Aim: find which of 15 crystals of four elements has a bulk modulus of 50.41 GPa, within 10.00 GPa. The bulk modulus is calculated with MACE-MPA-0 in MACE, one candidate at a time. Known values of volume per atom from earlier calculations are given in the table for each candidate.

```
candidate	structure	volume per atom (Å³)
MnFeCoNi2	Pm	11.43
Nb2VCN2	I4/mmm	10.63
BaMnBiP	I4/mmm	27.07
CdCoNiGe	P4mm	13.77
KLi3Nb4O12	R3	12.04
ZrTiPb2O6	P4/mmm	13.70
Ca6Ge2SO	C2/m	24.86
Y6ScInN8	P2/m	14.16
Mn6Zn2BN	P4/mmm	11.53
HfGeN2O	I4mm	15.53
CoPd2IrGe2	P4/nmm	15.07
Si5Ge2SnC4	R3	14.64
AlIn3Sb3N	R3m	28.00
Li4ZnRh2Pb	R3m	15.15
HfTaNb2C4	Cmmm	11.59
```

Guide for the search: in earlier results for crystals of four elements, the bulk modulus is mostly lower where the volume per atom is larger. Start with HfTaNb2C4. The run gives 331.78 GPa. Above the target. Next candidate: AlIn3Sb3N, with a larger volume per atom of 28.00 Å³. Result: 51.43 GPa. It matches 50.41 GPa within the tolerance. The search ends with this crystal.